### Search over biaxial strain in the (0001) plane for the minimum direct gap of AlCuO2 (P6_3/mmc)

At which biaxial strain in the (0001) plane does AlCuO2 (P6_3/mmc) have a minimum direct gap of 2.83 eV? Tolerance 0.01 eV. Runs use SCAN in VASP 6.6.1. Relaxation was done separately, with PBEsol. Settings are limited to -2, -1, 0, +1 and +2 %. Other values cannot be run.

Initial setting −2 %. Got 2.75 eV. The value from the first run was too low. That run was already at an end of the available settings. So the search moves to the one side left. Next is 0 %, with 2.83 eV. This meets the target of 2.83 eV. Done after two runs.